Among 8 films with (110) faces, a crystal is sought whose ionisation energy is 5.5 eV, within 0.1 eV. Each candidate is calculated in turn with r2SCAN, using VASP. The structures used were those relaxed previously with PBE, a separate method.

From earlier calculations, the candidates have the following values of band gap.

```
candidate	crystal structure	film	band gap (eV)
Ga2SbP(110)	–	9 Å, P at the surface	0.52
GaN(110)	zinc blende	9.7 Å	1.80
InSb(110)	zinc blende	9.3 Å	0.95
CsK2I3(110)	–	10 Å, K at the surface	3.56
K2SiF6(110)	Fm-3m	8.8 Å	7.71
ScN(110)	rock salt	11.2 Å	0.23
TiSnS4(110)	Imma	10.2 Å	1.10
ZnS(110)	zinc blende	7.7 Å	2.92
```

Previous calculations on films with (110) faces show a tendency for the ionisation energy to be higher when the band gap is larger, and this informs the selection. The search begins with ScN(110). Its ionisation energy is calculated as 3.3 eV. As the value is below the target, CsK2I3(110) is tried next, having a larger band gap (3.56 eV). It yields 5.5 eV. This crystal is the one sought, and the search ends here.